Matching a wanted mean nearest-neighbour distance within crystals of space group R-3m

We search 13 crystals of space group R-3m for a mean nearest-neighbour distance of 2.6954 Å, within 0.0500 Å, running optB88-vdW in VASP 6.6.1 on a single candidate at each step.

Below, each candidate appears with its known mean atomic mass.

```
candidate,mean atomic mass (u)
Ti2Co3Pt3,107.2
Bi2Se3,131.0
ScAgF4,38.1
AlSiS,29.0
CoPtO2,71.5
NiRu,79.9
Pb2TeS,143.5
BTe,69.2
BSe,44.9
CdI2,122.1
GaAgO2,52.4
GeBi2Te4,143.0
BS,21.4
```

Among crystals of space group R-3m, a higher mean atomic mass mostly goes with a larger mean nearest-neighbour distance, according to earlier results. The search uses this to choose among the candidates. We start with CoPtO2, which gives 1.9374 Å. The result lies below the target. We move to a higher mean atomic mass and take GeBi2Te4 (143.0 u), which yields 3.0700 Å. The last two results suggest, by a linear estimate, a mean atomic mass of about 119.4 u, so the next candidate is CdI2 (122.1 u). Its result is 3.0272 Å. This is too high, so the next candidate has a lower mean atomic mass: NiRu, at 79.9 u. It gives 2.5864 Å. Since the value is too low, the next choice is Ti2Co3Pt3, with a higher mean atomic mass of 107.2 u. The calculation returns 2.6712 Å. This crystal matches the target of 2.6954 Å, so no further candidate is needed.